### A search among films with (001) faces that contain nitrogen for a wanted value of density of states near the Fermi level

To find a density of states near the Fermi level of 0.253 states/eV per atom, within 0.010 states/eV per atom, among 12 films with (001) faces that contain nitrogen, I ran PBE calculations in Quantum ESPRESSO 7.5 for one candidate after another. Listed here is the mean nearest-neighbour distance of each candidate, as obtained in earlier calculations.

```
candidate      crystal structure                     film  mean nearest-neighbour distance (Å)
Sc2TiN3(001)                   –  14 Å, Ti at the surface                               2.1178
Zr3CN2(001)                 Immm                    9.9 Å                               2.2376
Sc5PN4(001)                 I4/m                    7.1 Å                               2.2133
ZrHfN2(001)             I4_1/amd                    9.1 Å                               2.2112
Ti2N(001)               I4_1/amd                    6.7 Å                               2.0534
ZrHf2CN2(001)             I4/mmm                    6.9 Å                               2.2443
ZrN(001)               rock salt                   13.8 Å                               2.2425
ScHf4N5(001)                I4/m                    4.5 Å                               2.2066
Hf2TiN3(001)                Immm                   14.2 Å                               2.1697
ZrTi2N3(001)                Immm                    4.6 Å                               2.1291
Nb5CN4(001)                 I4/m                    8.8 Å                               2.1595
TiN(001)               rock salt                   19.1 Å                               2.0854
```

Earlier results for films with (001) faces that contain nitrogen show that those with a larger mean nearest-neighbour distance mostly have a lower density of states near the Fermi level, and this is used to guide the choice of candidates.

Starting with ZrN(001), the result is 0.310 states/eV per atom. Since the result is above the target, I chose a crystal with a larger mean nearest-neighbour distance, namely ZrHf2CN2(001) (2.2443 Å), which gave 0.256 states/eV per atom. This crystal is therefore the one that was sought.